Here we search among 15 crystals that contain antimony for an estimated Vickers hardness of 3.72 GPa. A result within 0.10 GPa counts as a match. We calculate the candidates one after another with MACE-MPA-0 in MACE. Here are the candidates together with their bulk moduli, taken from earlier calculations.

```
candidate            bulk modulus (GPa)
Ga6Sb5As (Cm)                        49
GaB3Sb3P (R3m)                       97
InSb (zinc blende)                   40
GaInSbP (Pmm2)                       53
GaB5Sb2As4 (Cm)                     109
Al2In2SbP3 (Pm)                      68
Al4Ga2SbAs4P (C222)                  73
GaIn2B2Sb5 (Imm2)                    54
Al2Ga6SbAs7 (P3m1)                   66
AlGaSbP (P222_1)                     66
AlGaInSb3 (P-4m2)                    47
AlGa2BSb4 (Cm)                       56
Al2In6Sb5As3 (C2)                    45
Al2GaInSb4 (Pmm2)                    48
Ga2In2Sb3As (Amm2)                   45
```

Earlier results for crystals that contain antimony show that those with a higher bulk modulus mostly have a higher estimated Vickers hardness as well. We can use this to guide our choice among the candidates. Our first choice is Al2GaInSb4, and the calculation gives 3.47 GPa. Too low. So the next pick has a higher bulk modulus. GaInSbP, with 53 GPa, gives 3.59 GPa. The last two results define a straight line, and that line meets the target at a bulk modulus of about 58 GPa. Of the remaining candidates, AlGa2BSb4, with 56 GPa, is the best match. It gives 3.76 GPa. This lies close enough to 3.72 GPa, so the search ends with this crystal after three runs.